**Matching a set maximum zone-centre phonon frequency without LO shift among crystals that contain tungsten**

The question is which of 12 crystals that contain tungsten reaches a maximum zone-centre phonon frequency without LO shift of 509 cm⁻¹, within 20 cm⁻¹. Candidates are calculated one after another using MACE-MPA-0 in MACE. Each candidate and its mean nearest-neighbour distance, computed earlier:

<table>
<tr><th>candidate</th><th>mean nearest-neighbour distance (Å)</th></tr>
<tr><td>TiWMoSi6 (Fmm2)</td><td>2.5999</td></tr>
<tr><td>V3WC4 (Pm-3m)</td><td>2.1107</td></tr>
<tr><td>TaNbW3 (I4mm)</td><td>2.7725</td></tr>
<tr><td>HfW2CN2 (I4/mmm)</td><td>2.1678</td></tr>
<tr><td>Nb6WC2N5 (P3m1)</td><td>2.2237</td></tr>
<tr><td>NbCr2WN2 (P4/nmm)</td><td>2.0655</td></tr>
<tr><td>HfWO5 (Amm2)</td><td>1.9343</td></tr>
<tr><td>NiPtW2 (C2/m)</td><td>2.7025</td></tr>
<tr><td>PdWGe (P-62m)</td><td>2.5262</td></tr>
<tr><td>Sr2CaWO6 (Pmmn)</td><td>2.1064</td></tr>
<tr><td>TaW2Mo (P4/mmm)</td><td>2.7702</td></tr>
<tr><td>K2WCl2F4 (P4/mmm)</td><td>2.5311</td></tr>
</table>

Earlier results for crystals that contain tungsten show that those with a larger mean nearest-neighbour distance mostly have a lower maximum zone-centre phonon frequency without LO shift. This guides the choice. A first calculation for TaNbW3 gives 237 cm⁻¹. That is below the target, so the next candidate should have a smaller mean nearest-neighbour distance: K2WCl2F4, whose mean nearest-neighbour distance is 2.5311 Å. It gives 499 cm⁻¹. Found after two runs: this crystal is within the tolerance of the target value.